Here the question is which of 9 point defects in crystals that contain ruthenium reaches a substitution energy of 2.578 eV, within 0.100 eV. We answer it by calculating one candidate after another with PBE in GPAW 26.7.0.

The table below collects the change in volume per atom of every candidate, taken from earlier calculations.

```
candidate    crystal structure                      defect  change in volume (%)
LaAl2Ru2B               P4/mmm  Cu-doped, cell of 24 atoms                -0.118
BaCuRuAs2                I-4m2  Ca-doped, cell of 25 atoms                -2.309
CoNiRuGe6                 P3m1  In-doped, cell of 36 atoms                 0.602
CoNi2RuSi8                P2/m  Zn-doped, cell of 24 atoms                 2.883
NiRuSi4                 P4/mmm  Ir-doped, cell of 24 atoms                 0.446
Zr4Pt3RuSi4                 Pm  Bi-doped, cell of 24 atoms                 3.660
RuMo                   WC type  Au-doped, cell of 36 atoms                 0.598
Al3CuRu                   I4mm  Pb-doped, cell of 25 atoms                 3.909
LiGa2Ru                Heusler  Ag-doped, cell of 32 atoms                 1.076
```

Earlier results indicate that, within point defects in crystals that contain ruthenium, the substitution energy is mostly higher where the change in volume per atom is larger. This trend guides the selection. We begin with Ag-doped LiGa2Ru and obtain 1.020 eV. The value lies below the target, and Bi-doped Zr4Pt3RuSi4, with a larger change in volume per atom of 3.660 %, comes next. The calculation yields 2.585 eV. This crystal fits the target of 2.578 eV, and the search concludes after two runs in total.